For Nb (bcc), we look for the thickness of a film with (311) faces that gives a work function of 3.723 eV within 0.010 eV. The work function is calculated with PBEsol, using GPAW 26.7.0. Only the following settings can be used in a run: 4, 4.5, 5 and 5.5 Å.

The first run, at 4.5 Å, gives 3.769 eV.

The value is above the target. With only one run we cannot tell which way to move, so we try 5 Å. The result is 3.721 eV.

This lies within the tolerance around the target, and the search is complete after two runs.